Search over share of Zr replaced by Hf for Zr3O (R-3c). Target density of states near the Fermi level: 0.453 states/eV per atom within 0.008 states/eV per atom. Each run is a PBEsol calculation in VASP 6.6.1. The choice is limited to 0, 33.3, 50, 83.3 and 100 %. Runs at other settings are not possible.

First setting 50 %. The value comes out as 0.531 states/eV per atom. This is too high. One run does not show which way to go, so a second run is made at 33.3 %. It gives 0.558 states/eV per atom. Drawing a straight line through the two latest runs points to about 98 %. So the next run is at 100 %, which gives 0.453 states/eV per atom. This is within the tolerance. The search ends here.